At which pressure does the effective electron mass of MgSc2GeO6 (P2_1/c) reach 1.97 mₑ, within 0.01 mₑ? We answer this with r2SCAN calculations in the unnamed code. No setting other than 0, 5, 10 and 15 GPa can be sampled.

A first calculation at 10 GPa returns 1.90 mₑ.

The value is too low. To learn which way to move, a second run at 0 GPa is made, giving 1.77 mₑ.

Drawing a straight line through the last two results points to about 15.4 GPa. The run at 15 GPa, closest to this, gives 1.97 mₑ.

This value falls inside the tolerance, which concludes the search.